# Finding the biaxial strain in the (010) plane that gives TiWO5 (Amm2) the wanted density

This search concerns TiWO5 (Amm2). We want the biaxial strain in the (010) plane at which its density is 5.846 g/cm³, within 0.010 g/cm³. All runs use PET-OMAD-S in UPET. Only the settings -1.2, 0, +1.2 and +2.4 % can be used for the runs.

First we calculate at 0 %. This gives 5.732 g/cm³.

So far the result is too low. We use a known fact here: stretching a crystal usually lowers its density. This points to -1.2 %, which gives 5.839 g/cm³. That meets the target of 5.846 g/cm³. No more runs are needed.